Choosing biaxial strain in its plane to set the electron affinity of WS2 (single layer)

Question: what biaxial strain in its plane gives WS2 (single layer) an electron affinity of 4.223 eV, within 0.030 eV? The runs below use PBE as implemented in CP2K 2026.2. The settings I can compute are limited to 0, +1, +2 and +3 %.

Starting at 0 %, I get 3.879 eV. My first run used the setting at one end of the range, and its result came out too low. That leaves only settings on one side, so I ran +2 % next, which gives 4.230 eV. This result lies within the tolerance of the target, and I stop after two runs. By interpolation, the setting for exactly 4.223 eV is about +1.96 %.